Co4Si3Ge (R3): density controlled by pressure

We sought the pressure at which the density of Co4Si3Ge (R3) reaches 7.249 g/cm³ within 0.010 g/cm³, using PBE calculations in SIESTA 5.4.2. Calculations are available only at the following settings: 0, 2.5, 5 and 7.5 GPa.

An initial calculation at 5 GPa yields 7.335 g/cm³. Because pressure raises the density, a value that is too high indicates on which side the target lies. The next run was therefore made at 0 GPa and yielded 7.166 g/cm³. The straight line through the last two points meets the target at roughly 2.5 GPa. We therefore ran 2.5 GPa, the nearest available setting, and obtained 7.252 g/cm³. The tolerance is thus satisfied, and the search terminates after three runs.